Out of 12 crystals that contain yttrium, which one has a shear modulus of 86.11 GPa (within 4.00 GPa)? To find out, we calculated the shear modulus for the candidates one after the other, using MACE-MPA-0 in MACE.

From earlier calculations we already know the volume per atom for every candidate. These values are shown here:

\begin{tabular}{lr}
\hline
candidate & volume per atom (Å³) \\
\hline
Y6ScGaN8 (P2/m) & 13.833 \\
Y2ScAlO6 (R-3) & 11.690 \\
LaYTa2O8 (C2) & 13.347 \\
YScAl2N4 (P1) & 11.372 \\
Y2GaInO6 (P-6m2) & 13.734 \\
YAl3P3N (Cm) & 19.824 \\
YSc2Al2N5 (R3m) & 10.901 \\
YAl4InN6 (Cm) & 12.609 \\
Y4BiAsO4 (C2/m) & 19.543 \\
YNbO4 (Cmmm) & 13.763 \\
YSc2AlN4 (R-3m) & 11.562 \\
DyYN2 (P4/mmm) & 14.802 \\
\hline
\end{tabular}

Our choice was guided by earlier results for crystals that contain yttrium, where those with a larger volume per atom mostly have a lower shear modulus.

First we calculated LaYTa2O8: 61.22 GPa.

Since this is too low, the next candidate should have a smaller volume per atom. We chose YSc2Al2N5 (10.901 Å³) and got 122.59 GPa.

The linear estimate from the last two results is a volume per atom of about 12.355 Å³. We chose YAl4InN6, the nearest of those left at 12.609 Å³, and got 63.21 GPa.

Drawing a straight line through the two latest results, we expect the target near a volume per atom of 11.950 Å³. The closest remaining candidate is Y2ScAlO6 at 11.690 Å³, which gives 75.01 GPa.

That falls short of the target. Moving to a smaller volume per atom, we tried YScAl2N4 at 11.372 Å³, which gives 89.80 GPa.

This matches 86.11 GPa within the tolerance, so the search is over.